Let's find which biaxial strain in its plane brings the maximum zone-centre phonon frequency without LO shift of GaS (single layer) to 349.8 cm⁻¹, within 1.0 cm⁻¹. The calculations use PBE in GPAW. The set of possible runs is limited to -1.2, 0, +1.2 and +2.4 %.

The first run, at 0 %, gives 357.3 cm⁻¹.

We're above the target, and from one run we can't see which way to go. The next run, at −1.2 %, gives 365.4 cm⁻¹.

Using a straight line through the two latest runs, we'd expect the target at about +1.1 %. We run the nearest setting, +1.2 %, and get 349.1 cm⁻¹.

That meets the target of 349.8 cm⁻¹ within the tolerance. The search took three runs in total.